### Al2CS (R3m): reaching a target volume per atom by varying the strain along [11-20] under uniaxial stress

The volume per atom of Al2CS (R3m) depends on the strain along [11-20] under uniaxial stress. We look for the strain along [11-20] under uniaxial stress that gives 15.082 Å³, within 0.020 Å³. For this we run LDA calculations in VASP 6.6.1. Settings in between cannot be run. The allowed settings are -1, 0, +1 and +2 %.

We begin with 0 %. This gives 15.051 Å³. The result so far is too low. We know that stretching a crystal usually gives it more volume. So the next run uses +2 %. It gives 15.208 Å³. The target lies between the results at 0 % and +2 %. So the next run is at +1 %, between the two. It gives 15.131 Å³. No setting meets the tolerance. The neighbouring settings 0 % and +1 % bracket the target of 15.082 Å³. The closest result comes from 0 % and is 15.051 Å³. A straight line between the two results gives about +0.4 % for the target.